A band gap of 0.500 eV, to within 0.070 eV, is wanted from among 10 crystals of space group Cm. The band gap is worked out in SIESTA with PBEsol, one crystal at a time. The structures had been relaxed beforehand with HSE06. Known in advance for every candidate is its mean atomic mass, given here.

| candidate | mean atomic mass (u) |
|---|---|
| Na2TiZnSe3S | 53.5 |
| Al4Sb2AsP | 57.2 |
| Na2ZnSnSe3S | 62.4 |
| Ga2B3N5 | 24.2 |
| Zr2Hf2SeS7 | 70.2 |
| GeSiC2 | 31.2 |
| Na4TiZn2SnSe6S2 | 58.0 |
| BaSrBi2O6 | 73.9 |
| Ge3PbTe4 | 116.9 |
| MgZn3Se4 | 67.0 |

In earlier results for crystals of space group Cm, the band gap was mostly smaller where the mean atomic mass was higher. This rule, limited to crystals of space group Cm, informs the selection. The search starts with Na2TiZnSe3S, whose band gap comes out at 0.608 eV. Above the target, so the search moves to a higher mean atomic mass. Al4Sb2AsP, with 57.2 u, gives 0.830 eV. This breaks the rule of thumb, as Al4Sb2AsP lies further from the target. Mean atomic mass is not everything, so the search carries on. Since the value is too high, MgZn3Se4 is chosen for its higher mean atomic mass of 67.0 u. Its result is 1.598 eV. MgZn3Se4 does not follow the guide: its result is further off. Mean atomic mass alone does not decide the matter, and the search continues. Since the value is too high, Ge3PbTe4 is chosen for its higher mean atomic mass of 116.9 u. Its result is 0.547 eV. This crystal is the one sought. The search is complete after four runs.